This search looks for the pressure that brings the density of Li5NCl2 (R-3m) to 1.94 g/cm³ (tolerance 0.02 g/cm³). Calculations use PBEsol in VASP. The available settings are limited to 0, 3, 6 and 12 GPa, and the answer must be sought among these.

We started at 0 GPa and got 1.87 g/cm³.
The value so far is too low. Since pressure raises the density, the next run uses 6 GPa, which gives 2.10 g/cm³.
From a straight line through the two latest results, the target should be near 1.8 GPa. At 3 GPa, the closest option, the result is 1.99 g/cm³.
So the available settings skip over the target: 0 GPa and 3 GPa are adjacent, their results straddle 1.94 g/cm³, and both are outside the tolerance. Closest is 3 GPa at 1.99 g/cm³. Linear interpolation between them suggests about 1.7 GPa.